### Strain along [0001] under uniaxial stress needed for a target density in SiC (R3m)

Search over strain along [0001] under uniaxial stress for SiC (R3m). Goal: density = 3.072 g/cm³ within 0.006 g/cm³. Runs: MACE-MPA-0, MACE. Runs are available only at 0, +1.5, +3 and +4.5 %.

At 0 %: 3.148 g/cm³.

The result is too high, and stretching a crystal usually lowers its density. That points to +1.5 %, which was run next and gives 3.110 g/cm³.

Estimate by straight line: +3.0 %. Next run at +3 %: 3.072 g/cm³.

That meets the tolerance. No further runs needed.